I sought, among 8 crystals of space group I-4m2 that contain oxygen, a crystal with a band gap of 2.136 eV within 0.200 eV. The band gap was computed with vdW-DF-cx in SIESTA 5.4.2, one candidate at a time.

The table below gives the volume per atom for each candidate, as obtained in earlier calculations.

```
candidate  volume per atom (Å³)
Y2AsPO8                  12.611
Mg2Co3O5                 11.421
HfTiO4                   12.700
ZrTiO4                   12.879
ZrHfO4                   14.201
Mg2Cd3O5                 14.610
Cu4SiGeO8                10.511
Mg2Zn3O5                 12.122
```

In earlier results for crystals of space group I-4m2 that contain oxygen, the volume per atom and the band gap have mostly risen together, a larger volume per atom going with a larger band gap. I follow this trend in picking the next candidate. For Mg2Co3O5, the first candidate, I obtain 0.000 eV. As the value is too low, I went on to HfTiO4, whose volume per atom of 12.700 Å³ is larger. The calculation gives 2.196 eV. The calculation for HfTiO4 gives 2.196 eV, which satisfies the target. I needed two runs in all.